**Crystal selection by elastic constant C11 among crystals with the Heusler structure**

Target: elastic constant C11 of 124 GPa, tolerance 6 GPa. Candidates: 11 crystals with the Heusler structure. Method: SevenNet-0. Program: SevenNet. Calculations are made one candidate at a time. The candidates and their volume per atom, as obtained in earlier calculations:

| candidate | volume per atom (Å³) |
|---|---|
| InFeCo2 | 13.28 |
| GaFeCo2 | 11.72 |
| AlFeCo2 | 11.60 |
| VFe2Sn | 13.37 |
| HfNi2Sb | 15.45 |
| LiGa2Au | 16.39 |
| CdFeCo2 | 13.20 |
| LiGa2Ni | 12.96 |
| ScNi2Sb | 15.11 |
| ScRuGe2 | 15.81 |
| LiGa2Ir | 14.21 |

Among crystals with the Heusler structure, a larger volume per atom has mostly gone with a lower elastic constant C11 in earlier results. The next candidate is chosen on this basis. The search begins with AlFeCo2, which gives 229 GPa. To lower the result, LiGa2Ir is chosen, whose volume per atom is larger (14.21 Å³). Its value is 121 GPa. This crystal meets the criterion, which concludes the search.